At which biaxial strain in the (10-10) plane does the mean nearest-neighbour distance of TaCuN2 (R-3m) reach 1.9531 Å, to within 0.0030 Å? Calculations with PBE in GPAW can answer that. Not every setting is open to calculation. Runs can be carried out at -1.6, -0.8, 0, +0.8 and +1.6 % only.

The search opens at 0 %, with a result of 1.9307 Å.

The result so far is too low, and physics points the way: stretching a crystal usually moves its atoms apart. Moving accordingly to +0.8 % gives 1.9427 Å.

Going by a straight line through the last two runs, the target should be near +1.49 %. The nearest setting, +1.6 %, produces 1.9550 Å.

With that, the target of 1.9531 Å is met within the tolerance after three runs.